**A target density of states near the Fermi level among crystals that contain tellurium**

To find a density of states near the Fermi level of 0.59 states/eV per atom within 0.02 states/eV per atom among 16 crystals that contain tellurium, the candidates are calculated one by one with PBE+rVV10L in VASP. The mean nearest-neighbour distance of the candidates, as obtained in earlier calculations, is summarised in the following table.

| candidate | structure | mean nearest-neighbour distance (Å) |
|---|---|---|
| HfTe2 | CdI2 type | 2.89 |
| ReTeS | P6_3mc | 2.51 |
| ReWTe2Se2 | P3m1 | 2.60 |
| GaGe2SbTe5 | P3m1 | 2.93 |
| NbMoTe2Se2 | P-6m2 | 2.68 |
| PtSnTe4 | P3m1 | 2.85 |
| Nb2Te3Se | P3m1 | 2.74 |
| TiSn2Te6 | P-3m1 | 2.92 |
| TiMoTe2Se2 | P-6m2 | 2.66 |
| SnTeSe | P-3m1 | 2.88 |
| CdTe | rock salt | 3.04 |
| TiTeO | P3m1 | 2.28 |
| MoSnTe2Se2 | P-6m2 | 2.92 |
| TiWTe2Se2 | P3m1 | 2.62 |
| TaWTe2Se2 | P3m1 | 2.64 |
| RhTe2 | CdI2 type | 2.66 |

For crystals that contain tellurium, earlier results indicate that the mean nearest-neighbour distance and the density of states near the Fermi level mostly move in opposite directions: a larger mean nearest-neighbour distance tends to accompany a smaller value of density of states near the Fermi level. The choice of candidates follows this.

First, TiWTe2Se2 is calculated, giving a density of states near the Fermi level of 0.41 states/eV per atom. The result lies below the target. The search therefore moves to ReTeS, whose mean nearest-neighbour distance is smaller at 2.51 Å, and obtains 0.81 states/eV per atom. From a linear estimate, the target corresponds to a mean nearest-neighbour distance of about 2.57 Å. The search continues with ReWTe2Se2, whose mean nearest-neighbour distance of 2.60 Å is nearest, and obtains 0.58 states/eV per atom. This crystal matches the target 0.59 states/eV per atom, so the search stops here after three runs.